For Ni4Ir5 (I4/mmm), we seek the share of Ir replaced by Fe that yields a net spin moment per atom of 0.622 μB to within 0.070 μB, by means of PBEsol calculations in VASP 6.6.1. No settings other than 0, 40, 60, 80 and 100 % were included in the calculations.

An initial run at 100 % yields 1.617 μB. The starting setting lay at the end of the available range and produced a value that was too high. Only settings on one side are thus admissible, and 80 %, tested next, gives 1.411 μB. A linear estimate from the two latest runs gives approximately 3 %. Running at the nearest available setting, 0 %, yields 0.121 μB. A straight line through the last two runs reaches the target at approximately 31 %. The nearest available setting, 40 %, gives 0.661 μB. This value meets the target within the tolerance, and no further calculations are required.